At which strain along [0001] under uniaxial stress would the transverse strain of Si4Ge5Sn (R3m) come to -0.356 %, within 0.030 %? We answered this with PET-OMAD-S runs in UPET 0.3.1. The available runs covered -1.6, -0.8, +0.8 and +1.6 % and no other settings.

The first run, at -1.6 %, gave 0.328 %. So far the value had been too high. As a crystal that is stretched in one direction usually shrinks across it, the search continued at -0.8 %, where the result was 0.146 %. Following a straight line through the previous two runs to about +1.41 %, we ran at the nearest setting, +1.6 %, and obtained -0.372 %. The value was within the tolerance, which ended the search.

For reference, the table gives every run in the order it was made.

\begin{tabular}{lr}
\hline
strain (\%) & transverse strain (\%) \\
\hline
-1.6 & 0.328 \\
-0.8 & 0.146 \\
1.6 & -0.372 \\
\hline
\end{tabular}